**Identification of a crystal with a prescribed minimum direct gap among films with (010) faces**

To identify which of 13 films with (010) faces reaches a minimum direct gap of 1.984 eV within 0.100 eV, the minimum direct gap is calculated candidate by candidate with HSE06 as implemented in the unnamed code. The following table lists the candidates together with their mean nearest-neighbour distance, taken from earlier calculations.

| candidate | crystal structure | film | mean nearest-neighbour distance (Å) |
|---|---|---|---|
| Mg6Se5S(010) | C2/m | 11.5 Å | 2.59 |
| Mg2Cd3Te3Se2(010) | Cm | 8.9 Å | 2.64 |
| SrAgBiSe3(010) | P2_1/m | 8.4 Å | 2.72 |
| SrS3(010) | Aea2 | 4.0 Å | 2.30 |
| Ba2ZnAsN(010) | P2_1/m | 8.3 Å | 2.24 |
| HfO2(010) | Pnma | 8.2 Å | 2.06 |
| TaGaO4(010) | P2/c | 11.2 Å | 1.89 |
| SrZnO2(010) | Pnma | 5.0 Å | 2.00 |
| InCdAgSe3(010) | Cm | 8.5 Å | 2.57 |
| Ag2SiTe3(010) | Cmc2_1 | 3.8 Å | 2.53 |
| NbGaO4(010) | P2/c | 11.1 Å | 1.88 |
| Li2O(010) | Pnma | 6.2 Å | 1.85 |
| MgHgS2(010) | Cm | 10.3 Å | 2.44 |

Earlier results for films with (010) faces show that those with a larger mean nearest-neighbour distance mostly have a smaller minimum direct gap. This trend was used to guide the choice of candidates.

Calculation of SrS3(010) as the first candidate yields 2.576 eV.

The value is too high, and MgHgS2(010), having a larger mean nearest-neighbour distance of 2.44 Å, is therefore examined. It gives 2.640 eV.

Against the expected trend, MgHgS2(010) gives a value further from the target. Evidently the mean nearest-neighbour distance is not the sole factor, and further candidates are examined. To lower the result, a crystal with a larger mean nearest-neighbour distance is selected: Mg6Se5S(010) (2.59 Å). Its calculation yields 2.147 eV.

A linear estimate from the two most recent results suggests a mean nearest-neighbour distance of roughly 2.64 Å. The closest candidate left is Mg2Cd3Te3Se2(010), at 2.64 Å, which yields 2.648 eV.

The result for Mg2Cd3Te3Se2(010) moved away from the target, contrary to the rule of thumb, so the mean nearest-neighbour distance alone does not decide the outcome. The search is nevertheless continued. To lower the result, a crystal with a larger mean nearest-neighbour distance is selected: SrAgBiSe3(010) (2.72 Å). Its calculation yields 2.072 eV.

The target of 1.984 eV is reached within the tolerance, and the search was completed after five runs with this crystal.